Worked example: which pressure yields the wanted band gap for MoAsBr (R3m)

Problem: at which pressure does the band gap of MoAsBr (R3m) reach 0.574 eV, within 0.004 eV? We answer this with calculations using r2SCAN+rVV10 in VASP 6.6.1. Runs are possible only at the settings 0, 0.5, 1 and 2 GPa.

A first calculation at 2 GPa yields 0.539 eV. A first result below the target at the outermost setting leaves only one direction open. The search therefore turns to 1 GPa and finds 0.576 eV. The result agrees with the target 0.574 eV within the tolerance. We stop after two runs. Interpolation between the calculated points gives about 1.054 GPa for exactly 0.574 eV.